Searching crystals that contain titanium for a target mean nearest-neighbour distance

Among 8 crystals that contain titanium, I looked for one with a mean nearest-neighbour distance of 2.122 Å, within 0.020 Å. I calculated the mean nearest-neighbour distance with PBEsol in SIESTA 5.4.2, one candidate at a time. For all candidates the mean atomic mass was known beforehand, as listed here.

| candidate | structure | mean atomic mass (u) |
|---|---|---|
| TiTaC2 | C2/m | 63 |
| SrTiO3 | Amm2 | 37 |
| Sr2ZrTiO6 | P4/m | 41 |
| TiMoSi2 | Pmm2 | 50 |
| TiWMo2Si8 | I-4m2 | 54 |
| Ti4Ni4PtSiGe2 | Pm | 66 |
| HfTi3NbN5 | Imm2 | 49 |
| TiNbMo2 | Heusler | 83 |

The choice of candidates follows earlier results for crystals that contain titanium: there, those whose mean atomic mass is higher mostly have a mean nearest-neighbour distance that is larger as well.

First I calculated TiWMo2Si8 and got 2.609 Å.

The value lies above the target, so I went on to Sr2ZrTiO6, whose mean atomic mass is lower (41 u). It gave 2.111 Å.

The value is close enough to 2.122 Å, so this crystal is the one I wanted, found after two runs.